# A search over biaxial strain in the (10-10) plane for a target volume per atom in NbP (WC type)

We want to find the biaxial strain in the (10-10) plane at which NbP (WC type) has a volume per atom of 15.77 Å³, to within 0.02 Å³. The calculations are done with r2SCAN in GPAW. No settings other than -2.25, -1.5, -0.75 and 0 % can be used for a run.

Run 1 is made at 0 %. Result: 16.02 Å³. Known from physics: stretching a crystal usually gives it more volume. With the current value too high, the search moves to −0.75 % and obtains 15.88 Å³.

A straight line through the two latest points gives about −1.34 %. We run the nearest available setting, −1.5 %, and get 15.76 Å³. With this, the target of 15.77 Å³ is met within the tolerance, and the search stops.